Which of 8 crystals of space group R3m has a Young's modulus of 44.9 GPa, within 5.0 GPa? To find out, I calculated the Young's modulus with AM05 in SIESTA for one candidate after another. The table below lists the formation energy of each candidate, taken from earlier calculations.

```
candidate  formation energy (eV/atom)
K4HgAsP                        −0.458
MgSnN2                         −0.326
MgHgS2                         −0.784
AlInO3                         −2.237
BaTiO3                         −3.264
KLaBrN                         −1.465
Mg2Zn3Se5                      −0.815
MgGeN2                         −0.464
```

The choice of candidates follows earlier results for crystals of space group R3m: there, those whose formation energy is higher mostly have a Young's modulus that is lower.

For the first candidate, K4HgAsP, I obtained 23.3 GPa. The value lies below the target, so I went on to MgHgS2, whose formation energy is lower (−0.784 eV/atom). It gave 45.3 GPa. Since this result is within the tolerance, I stopped here. This is the crystal the search was for.